The search covers 14 films that contain germanium, with a minimum direct gap of 1.339 eV, within 0.080 eV, as the aim. One candidate at a time is calculated with PBEsol in the unnamed plane-wave code. The following table gives, for each candidate, the mean nearest-neighbour distance obtained in earlier calculations.

| candidate | crystal structure | film | mean nearest-neighbour distance (Å) |
|---|---|---|---|
| GeSnTe2(11-20) | R3m | 10.7 Å | 2.8107 |
| K2Ge2Pb2O7(10-10) | P-3 | 10.0 Å | 1.9573 |
| Ti2GeSnO8(010) | Immm | 9.8 Å | 1.8977 |
| Al2Ga2GeO8(001) | C2/m | 22.9 Å | 1.8314 |
| Ge3TeSeS(11-20) | P3m1 | 5.9 Å | 2.4780 |
| Ge2Sn3C(11-20) | P3m1 | 4.1 Å | 2.3544 |
| Si3GeC(010) | Cm | 3.5 Å | 1.9640 |
| MgAg2GeTe4(100) | I-42m | 12.7 Å | 2.6402 |
| GeN2(001) | Pa-3 | 9.4 Å | 1.6142 |
| CdGeN2(010) | Pna2_1 | 6.9 Å | 1.9036 |
| Ge4Sn2Te3Se3(010) | Cm | 6.3 Å | 2.6389 |
| Si3GeSn2C4(11-20) | R3m | 3.4 Å | 1.9257 |
| CdGeAsP(11-20) | R3m | 8.1 Å | 2.4068 |
| HfGeO4(101) | I4_1/a | 4.4 Å | 1.7978 |

For films that contain germanium, earlier results show that a larger mean nearest-neighbour distance mostly goes with a smaller minimum direct gap, and this guides the choice. The first candidate is K2Ge2Pb2O7(10-10), with a minimum direct gap of 2.508 eV. Since the result lies above the target, the next candidate should have a larger mean nearest-neighbour distance. The choice is Ge3TeSeS(11-20) (2.4780 Å), giving 0.798 eV. A straight line through the two latest results suggests a mean nearest-neighbour distance near 2.3133 Å. The remaining crystal closest to it is Ge2Sn3C(11-20) (2.3544 Å), with a result of 0.625 eV. For Ge2Sn3C(11-20), the result departs from the target despite the rule of thumb. The mean nearest-neighbour distance is evidently not the only factor, and the search proceeds. Since the result is too low, Si3GeC(010) is taken next, with its smaller mean nearest-neighbour distance of 1.9640 Å. It gives 1.336 eV. The result meets the target of 1.339 eV within the tolerance, so this is the crystal sought.